# Target basal-plane Drude plasma energy of Mg (hcp): scan over biaxial strain in the (0001) plane

This search looked for the biaxial strain in the (0001) plane at which Mg (hcp) had a basal-plane Drude plasma energy of 6.870 eV, within 0.020 eV. All runs used r2SCAN in the unnamed code. The available settings were -3, -1.5, 0, +1.5 and +3 %, and no runs were made at other values.

At 0 %, the first calculation gave 7.167 eV. The value was above the target. Since a single run gave no direction, we tried +1.5 % next, which gave 7.220 eV. The result moved further from the target, so the search switched direction to -1.5 %, giving 6.970 eV. A straight line through the last two runs reached the target at about -2.7 %. The nearest available setting was -3 %, which gave 6.878 eV. This was close enough to the target, and we stopped the search at that point.